# Search over biaxial strain in the (010) plane for a target volume per atom of ZrSnSe2S2 (Cm)

The target is a volume per atom of 26.639 Å³ for ZrSnSe2S2 (Cm), with a tolerance of 0.100 Å³. The setting varied is biaxial strain in the (010) plane, and each point is calculated with PET-MAD-S 1.6 in UPET. No settings other than -3, -1.5, 0, +1.5 and +3 % can be run.

The search begins at 0 %, with a result of 25.496 Å³.

The value so far is too low. Since stretching a crystal usually gives it more volume, the next run uses +1.5 %, which gives 26.049 Å³.

A straight line through the last two runs reaches the target at about +3.1 %. The nearest available setting is +3 %, which gives 26.619 Å³.

That matches the target of 26.639 Å³ within the tolerance, and the search stops here.